Calculations with PBE in VASP were run on one candidate at a time to find which of 13 crystals that contain vanadium had a formation energy of −2.45 eV/atom, within 0.10 eV/atom. The candidates and their known mean atomic mass were as follows.

| candidate | structure | mean atomic mass (u) |
|---|---|---|
| Li7Er2V3 | P2/m | 44.66 |
| ZrHfNb2VN5 | Imm2 | 57.65 |
| Ho9V4B | Cmcm | 121.35 |
| K2VPbAs2 | Ibam | 81.03 |
| NbV2WO8 | Pmmm | 42.22 |
| Ta2V3Si | P6_3/mmc | 90.47 |
| ZrVW | Imma | 108.67 |
| HfVMn | Imma | 94.79 |
| GdV2BiO8 | I-4m2 | 49.68 |
| Sr2TiVO6 | P4/mmm | 37.00 |
| Ta3V8W | R3m | 94.52 |
| VO2 | I4/m | 27.65 |
| DyV2Fe10 | Immm | 63.29 |

For crystals that contain vanadium, earlier results indicated that formation energy mostly rose with mean atomic mass, with a higher mean atomic mass giving a higher formation energy. Candidates were chosen accordingly.

1. The search began with HfVMn, whose formation energy came out as −0.25 eV/atom.
2. The result was above the target, so the next candidate had a lower mean atomic mass. This was Sr2TiVO6 (37.00 u), which gave −2.95 eV/atom.
3. A straight line through the last two results put the target at a mean atomic mass of about 47.70 u. Of the remaining candidates, GdV2BiO8 came nearest, with 49.68 u, and it gave −2.52 eV/atom.

This crystal met the tolerance, and the search ended with it. In total, three runs were made.